For HfWO5 (Pmn2_1), we searched for the pressure at which the lattice parameter b equals 3.90 Å to within 0.01 Å, using TPSS as implemented in VASP 6.6.1. Runs could be performed only at 0, 4, 8 and 16 GPa.

The search begins at 0 GPa, with a result of 3.94 Å. At this point the value is too high. It is known that pressure usually shortens the lattice parameters. Following this, we chose 4 GPa, which gives 3.90 Å. This is within the tolerance of the target, and the search ends here.